## How the thickness of a film with (11-20) faces is chosen to give InAs (wurtzite) a wanted ionisation energy

The task is to find the thickness of a film with (11-20) faces at which InAs (wurtzite) has an ionisation energy of 5.25 eV, within 0.01 eV. For this, calculations are made with r2SCAN in VASP 6.6.1. Runs are restricted to a fixed set of settings, namely 4.3, 6.4, 8.6 and 10.7 Å.

At 6.4 Å, the first run gives 5.45 eV.

This value is too high. From a single run it cannot be told in which direction to go, so a second run is made at 8.6 Å. It gives 5.34 eV.

The last step went in the right direction but not far enough. The next run is therefore made further on, at 10.7 Å, and gives 5.25 eV.

The target is therefore met within the tolerance, and the search ends here after three runs.

The table below summarises the runs described above, listed in the order in which they were performed.

| thickness (Å) | ionisation energy (eV) |
|---|---|
| 6.4 | 5.45 |
| 8.6 | 5.34 |
| 10.7 | 5.25 |